The formation energy of Al2AsP (Pm) should come to −0.44 eV/atom, within 0.01 eV/atom. I searched for the share of As replaced by Sb that does this, using r2SCAN in VASP. The calculations can only be done at 0, 33.3, 66.7 and 100 %, so those are the values to pick from.

I began with a run at 33.3 %. It came out at −0.59 eV/atom.

That is too low. One run doesn't tell which way to go, so I ran a second one at 100 %. It gave −0.44 eV/atom.

This lies within the tolerance of the target. The search took two runs.